Maximum zone-centre phonon frequency without LO shift across crystals that contain chlorine: looking for a match

Question for this entry: which of the 11 crystals that contain chlorine reaches a maximum zone-centre phonon frequency without LO shift of 140.22 cm⁻¹ (within 30.00 cm⁻¹)? Each candidate gets its own r2SCAN+rVV10 calculation in VASP.

Here is the mean nearest-neighbour distance of each candidate, as known from earlier work:

| candidate | mean nearest-neighbour distance (Å) |
|---|---|
| AlClO (Pmmn) | 2.0015 |
| ScInAsCl (R3m) | 2.6223 |
| SiHCl2 (P2_1/c) | 1.7606 |
| FeCl2 (R-3m) | 2.4501 |
| PdCl2 (C2/m) | 2.3152 |
| KCl (rock salt) | 3.1174 |
| CuCl2 (C2/m) | 2.2798 |
| BiTeCl (P6_3mc) | 2.9883 |
| NiCl2 (R-3m) | 2.3868 |
| HfNCl (R-3m) | 2.3107 |
| AuCl (P4_2/ncm) | 2.3305 |

Among crystals that contain chlorine, a larger mean nearest-neighbour distance has mostly gone with a lower maximum zone-centre phonon frequency without LO shift in earlier results, so I let that guide the choice. For FeCl2, the first candidate, the result is 278.06 cm⁻¹. That is too high, so next is a crystal with a larger mean nearest-neighbour distance: BiTeCl, at 2.9883 Å. It gives 196.39 cm⁻¹. Too high. I moved to KCl, whose mean nearest-neighbour distance is larger (3.1174 Å), and got 157.87 cm⁻¹. Good enough: this crystal meets the target, and it took three runs.